## Si2GeN4 (P2_1/m): adjusting strain along [001] under uniaxial stress to reach a target volume per atom

Target: a volume per atom of 11.296 Å³ for Si2GeN4 (P2_1/m), with a tolerance of 0.008 Å³. The setting to vary is the strain along [001] under uniaxial stress, and the calculations use PBE in VASP. Only the settings 0, +0.8, +1.6 and +2.4 % are available, so the search is limited to these values.

Run one is at +1.6 %. It gives 11.355 Å³. The value so far is too high. Since stretching a crystal usually gives it more volume, we move to +0.8 %, which gives 11.316 Å³.

The value moved toward the target without reaching it, so we continue to 0 % and get 11.277 Å³. Between the neighbouring settings 0 % and +0.8 % lies the target of 11.296 Å³, and neither result is within the tolerance. The nearest is 0 %, at 11.277 Å³. Linear interpolation between the two results places the target at roughly +0.39 %.